Target for SiC (P-6m2): a volume per atom of 13.957 Å³, within 0.020 Å³. I vary the strain along [1-100] under uniaxial stress and calculate each setting with rev-vdW-DF2 in VASP. My calculations are restricted to -2, -1, 0, +1 and +2 %, so the answer has to come from those runs.

The first setting I try is 0 %. Result: 13.802 Å³. The last result is too low, and stretching a crystal usually gives it more volume. I therefore chose +2 % as the next setting. Result: 13.958 Å³. That is inside the tolerance, and I need no further runs.